Among 13 crystals of space group P-6m2, one with a Young's modulus of 285.8 GPa to within 10.0 GPa is sought. Candidates are calculated one after another, using PET-OMAD-S in UPET. The volume per atom of each candidate is known from earlier calculations and is listed below.

| candidate | volume per atom (Å³) |
|---|---|
| ZrHfNb2N4 | 10.96 |
| Al3Ag | 16.25 |
| Y7GaN8 | 16.16 |
| TiNbAlC | 13.92 |
| W3Mo5N8 | 9.90 |
| CaScGeH | 18.74 |
| ZnCu6Ge | 11.98 |
| Ti2NCl | 11.91 |
| NiRu2Mo | 13.21 |
| MgMoN2 | 9.90 |
| MgCdAsCl | 25.01 |
| Pd2TeSe | 19.54 |
| Al3Ir | 15.26 |

Within crystals of space group P-6m2, earlier results associate a larger volume per atom mostly with a lower Young's modulus, which guides the choice.

The search begins with Al3Ag, which gives 68.4 GPa. The result is too low. The next candidate therefore has a smaller volume per atom: W3Mo5N8, at 9.90 Å³, which gives 466.6 GPa. The last two results, taken on a straight line, reach the target at a volume per atom of approximately 12.78 Å³. The candidate closest to this value is NiRu2Mo (13.21 Å³), for which the result is 282.9 GPa. This lies within the tolerance, which identifies this crystal as the one sought.